## Searching among crystals of space group P31m that contain phosphorus for a target volume per atom

Out of 10 crystals of space group P31m that contain phosphorus, I looked for one with a volume per atom of 26.91 Å³, within 0.60 Å³. Each candidate was calculated in turn using PBEsol in the unnamed code. The mean atomic mass of each candidate is already known and is listed in the table below.

```json
[
  {"candidate": "Al6Sb3AsP2", "mean atomic mass (u)": 55.34},
  {"candidate": "B6PN5", "mean atomic mass (u)": 13.82},
  {"candidate": "In6PN5", "mean atomic mass (u)": 65.83},
  {"candidate": "Mg3Si2GeP3N3", "mean atomic mass (u)": 28.05},
  {"candidate": "GaIn5P6", "mean atomic mass (u)": 69.14},
  {"candidate": "Ga6PN5", "mean atomic mass (u)": 43.28},
  {"candidate": "In6SbAs2P3", "mean atomic mass (u)": 87.79},
  {"candidate": "Al3In3Sb2As3P", "mean atomic mass (u)": 77.06},
  {"candidate": "Al6PN5", "mean atomic mass (u)": 21.91},
  {"candidate": "Al3Ga2InP6", "mean atomic mass (u)": 43.42}
]
```

The choice of candidates was guided by earlier results for crystals of space group P31m that contain phosphorus, in which a higher mean atomic mass is mostly accompanied by a larger volume per atom.

The first candidate is Mg3Si2GeP3N3, and its volume per atom comes out as 16.04 Å³. Since the result is too low, I moved to In6PN5, whose mean atomic mass is higher at 65.83 u, and this gives 16.83 Å³. The result falls short of the target, so In6SbAs2P3 was chosen for its higher mean atomic mass (87.79 u). It gives 27.71 Å³. The value is above the target, so the next candidate has a lower mean atomic mass. This is Al3In3Sb2As3P (77.06 u), which gives 26.91 Å³. This is within the tolerance, so this crystal is the one that was being looked for.